Using r2SCAN in the unnamed code, I compute the defect formation energy of one candidate after another among 10 cadmium vacancies in crystals that contain tellurium until one is at 2.984 eV to within 0.050 eV. The outward shift of the neighbours for every candidate is known from previous runs. Here they are:

```
candidate    crystal structure                                                defect  mean outward shift of neighbours (Å)
Zn2Cd3TeSe4               Imm2  Cd vacancy (next to 2 Se and 2 Te), cell of 29 atoms                                 -0.36
CdHg2Te2Se                P3m1                          Cd vacancy, cell of 23 atoms                                 -0.12
Zn4Cd2Te3S3                 Cm   Cd vacancy (next to 2 S and 2 Te), cell of 35 atoms                                 -0.37
CdTe                  wurtzite                          Cd vacancy, cell of 35 atoms                                 -0.20
Cd6TeSe2S3                  Cm            Cd vacancy (site 6 of 6), cell of 35 atoms                                 -0.07
ZnCd5Te5S                 P3m1            Cd vacancy (site 3 of 5), cell of 35 atoms                                 -0.23
ZnCd3Te2S2                Cmm2            Cd vacancy (site 1 of 2), cell of 31 atoms                                 -0.31
MgZnCd2TeS3                 Pm   Cd vacancy (next to 3 S and 1 Te), cell of 31 atoms                                 -0.13
Zn5Cd5Te8S2                 Cm            Cd vacancy (site 4 of 5), cell of 39 atoms                                 -0.21
Cd2Hg2Te3Se                R3m           Cd vacancy (next to 4 Te), cell of 31 atoms                                 -0.24
```

I go by a trend among cadmium vacancies in crystals that contain tellurium: a larger outward shift of the neighbours usually comes with a higher defect formation energy.

For the Cd vacancy in Cd2Hg2Te3Se, the first candidate, the result is 2.581 eV. The result is below the target, so I picked the Cd vacancy in CdTe, with a larger outward shift of the neighbours of -0.20 Å. Result: 2.967 eV. Good enough: this crystal meets the target, and it took two runs.